**A crystal with a set minimum direct gap, sought among crystals of three elements**

Which of 9 crystals of three elements has a minimum direct gap of 1.10 eV, to within 0.08 eV? To answer this, the minimum direct gap is calculated for one candidate at a time, with rev-vdW-DF2 in Quantum ESPRESSO 7.5. The following table shows the formation energy of the candidates, as found in earlier calculations.

```
candidate,structure,formation energy (eV/atom)
MoTeS,Pm,-0.60
BePbS2,P3m1,-0.66
B2PN,Amm2,-0.29
SnPbF4,C222_1,-2.41
AlB3N4,Imm2,-0.96
Al3B5N8,Pm,-0.98
ZrSeS,P3m1,-1.54
W3MoTe8,Imm2,-0.10
Ga2TeSe,P-3m1,-0.44
```

For crystals of three elements, previous results indicate that the minimum direct gap is mostly smaller where the formation energy is higher. The search makes use of this when choosing the next crystal.

The first candidate is Ga2TeSe, whose minimum direct gap comes out as 0.37 eV.

Since the value falls short of the target, the next candidate should have a lower formation energy. This is Al3B5N8, at −0.98 eV/atom, which yields 2.17 eV.

Assuming a straight line through the last two results gives an estimated formation energy of −0.66 eV/atom. Of the candidates still open, BePbS2, with −0.66 eV/atom, is closest. It gives 1.48 eV.

From the last two results, a straight line suggests a formation energy of about −0.48 eV/atom. The remaining candidate closest to this is MoTeS (−0.60 eV/atom), giving 0.66 eV.

The search ends here without a match. Judging by the results so far and the rule that guided the search, the crystal sought should have a formation energy between −0.66 eV/atom and −0.60 eV/atom, yet none of the candidates still untried falls in that range. The closest result was that of BePbS2, at 1.48 eV.